Here we look for a crystal among 9 crystals of three elements with a maximum zone-centre phonon frequency without LO shift of 651 cm⁻¹, within 10 cm⁻¹, calculating the maximum zone-centre phonon frequency without LO shift with PBEsol in the unnamed plane-wave code candidate by candidate.

From earlier calculations, the candidates have the following values of bulk modulus.

\begin{tabular}{lrr}
\hline
candidate & structure & bulk modulus (GPa) \\
\hline
ZnNi2Ge & Heusler & 176.1 \\
ZnHgS2 & P3m1 & 66.7 \\
SnPb2C3 & Imm2 & 108.4 \\
Sc4AlN5 & C2/m & 217.4 \\
Al3NiCu2 & P4/mmm & 145.1 \\
Na3CrBr6 & P-31c & 17.1 \\
ZrTi5N6 & C2/m & 288.0 \\
IrGeP & Pmn2\_1 & 186.4 \\
Ga5SbAs4 & Imm2 & 64.4 \\
\hline
\end{tabular}

As a guide, earlier results show that crystals of three elements with a higher bulk modulus mostly have a higher maximum zone-centre phonon frequency without LO shift.

The first candidate is ZnHgS2, and its maximum zone-centre phonon frequency without LO shift comes out as 333 cm⁻¹.

To bring the value up, a crystal with a higher bulk modulus is needed. Sc4AlN5, with a bulk modulus of 217.4 GPa, gives 652 cm⁻¹.

That matches 651 cm⁻¹ within the tolerance, so this crystal is the one sought, found after two runs.